The question for NiPd (WC type) is at which biaxial strain in the (10-10) plane its volume per atom reaches 13.22 Å³, within 0.02 Å³. We answer it with MEAM calculations in LAMMPS. It is worth keeping in mind that the runs are limited to a fixed set of settings, namely 0, +0.75, +1.5 and +2.25 %.

The first run, at +0.75 %, gives 13.32 Å³. Our current result is too high. We know from physics that stretching a crystal usually gives it more volume. This points to 0 % as the next setting, and the calculation gives 13.21 Å³. This is within the tolerance of the target, so the search ends here. If we interpolate between the runs, the value 13.22 Å³ itself is reached at roughly +0.068 %.